Control of the volume per atom of Si3N4 (P6_3/m) by the pressure

Using PBEsol in VASP 6.6.1, we determine the pressure at which Si3N4 (P6_3/m) attains a volume per atom of 10.256 Å³, to within 0.020 Å³. We compute this quantity only at 0, 2.5, 5 and 7.5 GPa.

The search begins at 0 GPa, which yields 10.476 Å³.
So far the value is too high. The known trend that pressure lowers the volume per atom points toward 5 GPa, and the run there produces 10.270 Å³.
This result lies within the tolerance, and the search ends.